## Finding the pressure that gives Sr2MoO4 (I4/mmm) a chosen density

This part searches for a value of the pressure that brings the density of Sr2MoO4 (I4/mmm) to 5.653 g/cm³. Results within 0.010 g/cm³ count as a match. The method is LAK, and the program is VASP 6.6.1. The set of possible settings is 0, 2, 4 and 6 GPa, and no others can be run.

A first run is made at 6 GPa. It gives 5.717 g/cm³. So far the result is too high. Since pressure raises the density, the next setting should be 2 GPa. The run with 2 GPa gives 5.577 g/cm³. A straight line through the last two runs reaches the target at about 4.2 GPa. The nearest available setting is 4 GPa. It gives 5.648 g/cm³. This result is within the tolerance of the target. The search ends here.